In this protocol the pressure is varied until the change in volume per atom of BeAl (WC type), calculated with LDA in Quantum ESPRESSO 7.5, matches -5.21 % within 0.20 %. Runs are available at 2, 4, 6 and 8 GPa and at no other setting.

Starting at 2 GPa, we obtain -1.93 %.

The extreme setting used in the first run produced a value that was too high, which leaves only one side of the range open. The run with 4 GPa follows and gives -3.70 %.

The linear estimate from the last two runs places the target at roughly 5.7 GPa, so the next run is made at 6 GPa, the nearest setting available. It gives -5.31 %.

With this value inside the tolerance, the search is complete after three runs.